The task is to find, among 10 crystals that contain carbon, a crystal whose minimum direct gap is 1.172 eV within 0.090 eV. Each candidate is calculated in turn with PBE, using GPAW 26.7.0.

The mean atomic mass of each candidate is already known and is listed below.

```
candidate  structure  mean atomic mass (u)
SiC3            P3m1                 16.03
TiSiC2           R3m                 24.99
Lu3C2I         P-3m1                112.64
TiSiCO6           P2                 20.44
Rb4AuIrC4      P-3m1                 77.91
HfSnC2            Cm                 80.31
ScAlCO        P6_3mc                 24.99
K4PbTeC          R3m                 71.89
GeSiC2           R3m                 31.18
GeSnC14        P-42m                 22.47
```

Earlier results for crystals that contain carbon show that those with a higher mean atomic mass mostly have a smaller minimum direct gap. This guides the choice of the next candidate.

The calculation for Rb4AuIrC4, the first candidate, gives 0.558 eV.

Below the target: the next choice is GeSiC2, with a lower mean atomic mass of 31.18 u, giving 2.019 eV.

Above the target: the next choice is K4PbTeC, with a higher mean atomic mass of 71.89 u, giving 1.157 eV.

That meets the tolerance. The search ends here after three runs.